We calculate the work function of 13 films with (11-20) faces that contain carbon one after another, with PBE in GPAW 26.7.0, until one lands within 0.06 eV of 4.86 eV.

Earlier calculations supply the mean nearest-neighbour distances listed here for all candidates.

| candidate | crystal structure | film | mean nearest-neighbour distance (Å) |
|---|---|---|---|
| TiNbAlC(11-20) | P-6m2 | 7.7 Å | 2.257 |
| NbVC(11-20) | P3m1 | 7.6 Å | 2.031 |
| ZrNbC2(11-20) | R-3m | 9.7 Å | 2.176 |
| Ti2C(11-20) | R-3m | 4.6 Å | 2.039 |
| TiWC(11-20) | P3m1 | 4.5 Å | 2.048 |
| GeSiC2(11-20) | R3m | 7.9 Å | 1.712 |
| Mo2C(11-20) | P-3m1 | 4.6 Å | 2.060 |
| TaVC2(11-20) | R-3m | 4.6 Å | 2.085 |
| MoSiC2(11-20) | R3m | 9.3 Å | 1.906 |
| Zr2CN(11-20) | R-3m | 6.6 Å | 2.157 |
| SiGe4C3(11-20) | P3m1 | 8.4 Å | 1.950 |
| SnGeSiC(11-20) | R3m | 5.7 Å | 2.067 |
| SiC(11-20) | R-3m | 7.7 Å | 1.692 |

In films with (11-20) faces that contain carbon, a larger mean nearest-neighbour distance usually comes with a smaller work function, according to earlier results. The search relies on this.

1. For Mo2C(11-20), the first candidate, the calculation gives 3.97 eV.
2. The result stays under the target. The next candidate, MoSiC2(11-20), has a smaller mean nearest-neighbour distance (1.906 Å) and gives 4.58 eV.
3. The result falls short of the target. We move to a smaller mean nearest-neighbour distance and pick GeSiC2(11-20) (1.712 Å), which gives 4.65 eV.
4. The value is too low. Next comes SiC(11-20), with a smaller mean nearest-neighbour distance of 1.692 Å, and it gives 4.83 eV.

The candidate SiC(11-20) meets the target with 4.83 eV, after four runs.